Target: a mean nearest-neighbour distance of 1.976 Å for Ir3RuO8 (Immm), within 0.002 Å, reached by adjusting the biaxial strain in the (100) plane. Each run is a vdW-DF calculation in SIESTA 5.4.2. The available settings are limited to -3, -2, -1 and 0 %.

A first run at -3 % gives 1.949 Å. So far the result is too low. It is known that stretching a crystal usually moves its atoms apart. The next setting was therefore -1 %, which gave 1.977 Å.

This result lies within the tolerance, so no further runs are needed. Total: two runs. For exactly 1.976 Å, interpolation gives about -1.07 %.